## Selecting crystals that contain iron by density

We calculate the density of 12 crystals that contain iron one after the other with PBEsol in VASP, until a value lies within 0.200 g/cm³ of 8.921 g/cm³.

The mean atomic mass of each candidate is known in advance:

| candidate | mean atomic mass (u) |
|---|---|
| FeGe2 (I4/mcm) | 67.03 |
| Fe3W (Cu3Au type) | 87.84 |
| NaFeN (P6_3mc) | 30.95 |
| FeB4 (Pnnm) | 19.82 |
| Fe3Si (Fm-3m) | 48.91 |
| AlFe3 (Fm-3m) | 48.63 |
| FeSi2 (P4/mmm) | 37.34 |
| FeB2 (P6/mmm) | 25.82 |
| Fe3Ge (Fm-3m) | 60.04 |
| Fe2Ge (P6/mmm) | 61.44 |
| FeNi3 (Fm-3m) | 57.98 |
| Fe3Ge (Cu3Au type) | 60.04 |

Among crystals that contain iron, a higher mean atomic mass has mostly gone with a higher density in earlier results, and the search uses this as a guide.

First, Fe3Si is calculated. Its density is 7.674 g/cm³. Since the value is below the target, the next candidate has a higher mean atomic mass: Fe3Ge (Fm-3m) at 60.04 u, giving 8.918 g/cm³. With this result the crystal in question is found, after two runs.